Exercise: which of 11 crystals of space group F-43m has a Fermi velocity of 1.851 ×10⁵ m/s, within 0.200 ×10⁵ m/s? The Fermi velocity is calculated with PBE in GPAW 26.7.0, one candidate at a time.

Start with what is known. Earlier calculations give the following volumes per atom for the candidates.

| candidate | volume per atom (Å³) |
|---|---|
| AuHg2Bi | 24.7 |
| TaNiWMo | 15.3 |
| GaNiCuPt | 13.3 |
| InCuPtSn | 19.1 |
| AlCoNiRu | 12.3 |
| CoNi2Pd | 12.3 |
| Mg2AuGe | 19.2 |
| MnAlNiSn | 15.7 |
| Li2GaPd | 14.3 |
| MnGaNiPt | 13.8 |
| AlAgRuW | 15.5 |

Earlier results for crystals of space group F-43m show that those with a larger volume per atom mostly have a higher Fermi velocity. We use this to choose the next candidate.

1. First we calculate InCuPtSn. This gives 7.469 ×10⁵ m/s.
2. Too high. We move to a smaller volume per atom and choose AlCoNiRu (12.3 Å³). This gives 1.870 ×10⁵ m/s.

This matches the target of 1.851 ×10⁵ m/s, so this crystal is the answer.